# Biaxial strain in the (0001) plane required for a given band gap in BN (wurtzite)

Calculations with PBE in Quantum ESPRESSO locate the biaxial strain in the (0001) plane that brings the band gap of BN (wurtzite) to 5.150 eV, within 0.008 eV. Values exist only at -0.75, 0, +0.75 and +1.5 %, with no intermediate settings.

Initially, at 0 %, the value is 5.217 eV. The value is too high, and one run does not show which way to go, so +0.75 % is tried next: 5.272 eV.

A straight line through the last two runs reaches the target at about -0.91 %, and the nearest available setting, -0.75 %, gives 5.153 eV. As this lies within the tolerance, no further runs are needed. The search took three runs.